A crystal with a given effective hole mass among crystals that contain calcium

Target: an effective hole mass of 2.35 mₑ, within 0.07 mₑ. Candidates: 13 crystals that contain calcium. Each is calculated with PBE+D3(BJ) in GPAW, one at a time. For each candidate, the minimum direct gap from earlier calculations is shown in the table.

| candidate | minimum direct gap (eV) |
|---|---|
| Ca4PI5 (I4/mmm) | 2.001 |
| CaPb2I6 (P3m1) | 2.326 |
| Ca2SnPbF8 (P4mm) | 3.338 |
| Ca2Sb2Te5 (P-3m1) | 0.409 |
| SrCa2SnF8 (P4mm) | 3.854 |
| CaSnO2 (P4mm) | 1.749 |
| K2CaH2Cl2 (P4/mmm) | 3.522 |
| Na2CaH2Cl2 (P4/mmm) | 2.671 |
| CaClF (P3m1) | 4.985 |
| Ca4BiI5 (I4/mmm) | 1.690 |
| CaB2I8 (P-3m1) | 1.429 |
| Ca4SbI5 (I4/mmm) | 1.766 |
| CaCdF4 (P4/nmm) | 2.850 |

The choice is guided by earlier results for crystals that contain calcium. In these, the effective hole mass is mostly larger where the minimum direct gap is larger.

First candidate: Na2CaH2Cl2. Result: 1.13 mₑ. The value is below the target, so we pick a larger minimum direct gap. CaClF has 4.985 eV and gives 2.32 mₑ. That is within the tolerance, so this crystal is the one sought. The search took two runs.